**Finding the biaxial strain in the (001) plane that gives ZnH8Br2N4 (C2/m) a chosen density**

We look for the biaxial strain in the (001) plane at which the density of ZnH8Br2N4 (C2/m) reaches 3.15 g/cm³, within 0.01 g/cm³, using r2SCAN in VASP. Runs can only be done at -1, 0, +1 and +2 %.

We start at +1 % and obtain 3.06 g/cm³. So far the result is too low. Given that stretching a crystal usually lowers its density, 0 % is the natural next step, and it gives 3.10 g/cm³. The linear estimate from the last two runs is about −1.2 %. At −1 %, the nearest setting available, the result is 3.15 g/cm³. Target reached: −1 % gives 3.15 g/cm³, using three runs in total.